**Crystals of three elements: screening by volume per atom**

This record asks which of 13 crystals of three elements has a volume per atom of 16.6 Å³, to within 0.6 Å³. The volume per atom is calculated for one candidate at a time with r2SCAN in GPAW.

Known values of mean atomic mass for all candidates:

| candidate | structure | mean atomic mass (u) |
|---|---|---|
| SrHBr | P4/nmm | 56 |
| K2PbF6 | Fm-3m | 44 |
| HfWO5 | I4mm | 63 |
| LaCuO3 | cubic perovskite | 50 |
| Ca2AuN | Heusler | 73 |
| LuAuGe | P6_3mc | 148 |
| GaInSe3 | P6_3/mmc | 84 |
| TiAlMo | half-Heusler | 57 |
| KPbCl3 | cubic perovskite | 71 |
| AlGaS3 | C2/m | 39 |
| GaCuO2 | P6_3/mmc | 41 |
| ZrTiAl6 | I4mm | 38 |
| KAgCl2 | P-3m1 | 54 |

Earlier work on crystals of three elements suggests that their mean atomic masses and volumes per atom mostly rise together, a higher mean atomic mass going with a larger volume per atom. That guided the selection here.

LuAuGe is calculated first and gives 20.0 Å³. Too high. Moving to a lower mean atomic mass, the search takes GaInSe3, at 84 u, which returns 24.9 Å³. GaInSe3 did not follow the expected tendency and moved away from the target, so mean atomic mass is only a partial guide. Further candidates follow. To bring the value down, a candidate with a lower mean atomic mass is needed. K2PbF6, whose mean atomic mass is 44 u, gives 17.1 Å³. This crystal is therefore the one sought, and the search ends here.